Take Mn4Cu4As3P (Amm2). Which biaxial strain in the (001) plane gives it a maximum atomic spin moment of 2.4 μB, to within 0.1 μB? We'll find out by running PBEsol in VASP. Runs are possible at -2, -1, 0, +1 and +2 %. That's the full list.

First run: -1 %. Result: 2.6 μB. The value is too high. To see which way it moves, we need a second run. At 0 % it's 2.7 μB.

Put a straight line through those two points. The target sits at roughly -3.0 %. We run -2 %, the nearest setting, and get 2.4 μB. Target met. At -2 % the result is 2.4 μB, after three runs in total.